Here I determine, with PBEsol calculations in VASP, the share of N replaced by P at which BN (wurtzite) has a density of 3.12 g/cm³ within 0.03 g/cm³. Only the settings 0, 37.5, 50, 75 and 100 % can be calculated here.

Starting at 37.5 %, I get 3.26 g/cm³. The result lies above the target, but the direction is not yet clear from one run, so I try 0 %. That gives 3.50 g/cm³. From a straight line through the last two points, the target should lie at about 59 %. The closest setting I can use is 50 %, and it gives 3.22 g/cm³. A linear estimate from the last two runs puts the target near 68 %, so I run at 75 %, the closest available setting. It gives 3.11 g/cm³. This falls within the tolerance, so I ended the search.